This part of the data set looks for a crystal among 8 crystals of space group R3c whose band gap is 1.5 eV, to within 0.1 eV. Candidates are calculated one after the other with rSCAN in GPAW. Structural relaxation was done in a separate, earlier step with r2SCAN, and the values here were computed on the resulting structures.

Before any calculation of the target property, the mean atomic mass of every candidate was already available, as listed below.

```
candidate,mean atomic mass (u)
Ag3AsSe3,90.8
AlInO3,38.0
AlGaO3,28.9
ScAlO3,24.0
Ag3AsS3,70.7
ScGaO3,32.5
AlBiO3,56.8
Ag3AsO3,63.8
```

In earlier results for crystals of space group R3c, a smaller band gap mostly appears together with a higher mean atomic mass, and the search used this relation to decide which candidates to calculate.

A first calculation, for ScAlO3, returns 5.2 eV. To bring the value down, the search turns to Ag3AsS3, which has a higher mean atomic mass of 70.7 u. Its result is 1.3 eV. The last two results, joined by a straight line, point to a mean atomic mass of about 68.3 u. Since Ag3AsO3 comes nearest among those left, with 63.8 u, it is calculated next and gives 2.1 eV. The search therefore closed without finding a suitable crystal. Both the rule that guided it and the values obtained so far suggest a mean atomic mass between 63.8 u and 70.7 u, yet none of the candidates still untried lies within those bounds. The value for Ag3AsS3, 1.3 eV, was the closest one reached.